### The biaxial strain in the (001) plane at which Ta3W2C5 (C2/m) attains a prescribed density

The question considered here is which biaxial strain in the (001) plane brings the density of Ta3W2C5 (C2/m) to 15.406 g/cm³, to within 0.040 g/cm³. It is answered by calculations in GPAW with PBEsol. Runs were possible at -4.5, -3, -1.5 and 0 % only, and the discussion below is confined to these settings.

The search begins at −3 %, where the result is 15.716 g/cm³. At −1.5 %, the calculation gives 15.407 g/cm³. This setting was selected because the preceding value was too high and because stretching a crystal usually lowers its density. This lies within the tolerance, and the search therefore ends after two runs.